The question here is which strain along [010] under uniaxial stress gives ZnCdSeS (Pmm2) a band gap of 1.842 eV, within 0.005 eV. It is answered by a series of HSE06@PBE calculations in GPAW 26.7.0. The atomic positions and cell shapes were optimized in advance with another method, PBEsol. Calculations are available only at the settings 0, +1.2, +2.4 and +3.6 %.

A first calculation at +1.2 % gives a value of 1.905 eV.
The value is above the target, and one result alone does not indicate the direction to go. A second run at +2.4 % gives 1.873 eV.
The last two results, joined by a straight line, point to about +3.6 %. Since the nearest available setting is +3.6 %, the next run is made there. It gives 1.841 eV.
This meets the target of 1.842 eV within the tolerance, and the search concludes after three runs.